### Selecting from crystals of space group C2 that contain nitrogen by effective electron mass

The question is which of 11 crystals of space group C2 that contain nitrogen reaches an effective electron mass of 0.92 mₑ, within 0.03 mₑ. We answer it by calculating one candidate after the other with PBEsol in Quantum ESPRESSO.

For each candidate, the table lists the band gap from earlier calculations.

```
candidate    band gap (eV)
Si2GeSn3N8           1.070
NaLi2AgH8N4          2.186
ZrSi2Ge3N8           1.724
Sc2GaInB2N6          1.654
Sc4N3F3              1.862
Zr3Ge3N8             1.514
Ga4N3F3              1.338
YAl2Ga2InN6          1.448
Si3Ge2SnN8           2.302
AlBN2                2.616
Hf3Si3N8             1.757
```

Among crystals of space group C2 that contain nitrogen, a larger band gap has mostly gone together with a larger effective electron mass in earlier results, and this guides our choice.

Our first candidate, YAl2Ga2InN6, has an effective electron mass of 0.23 mₑ. The value lies below the target. Moving to a larger band gap, we calculate Si3Ge2SnN8, whose band gap is 2.302 eV, and get 0.31 mₑ. This is too low, so we turn to a crystal with a larger band gap: AlBN2, whose band gap is 2.616 eV. It gives 0.90 mₑ. That is close enough to the target of 0.92 mₑ, so this crystal is our answer.